For TiSiO4 (F-43m), the minimum direct gap should come to 4.21 eV, within 0.01 eV, and the task is to find the pressure that does this. Calculations are made with PBE in GPAW. All structures had first been relaxed using PBEsol. The calculations can be set up at 0, 1.5, 3 and 6 GPa, and at no other settings.

The run at 6 GPa comes out at 4.49 eV. The starting point was the extreme setting, and the value it produced was too high. Because no setting lies further out, the remaining candidates are all on one side. Running 3 GPa gives 4.35 eV. From the last two runs, a linear estimate gives 0.0 GPa. The closest setting available is 0 GPa, and it gives 4.21 eV. The target of 4.21 eV is now met within the tolerance, so the search ends after three runs.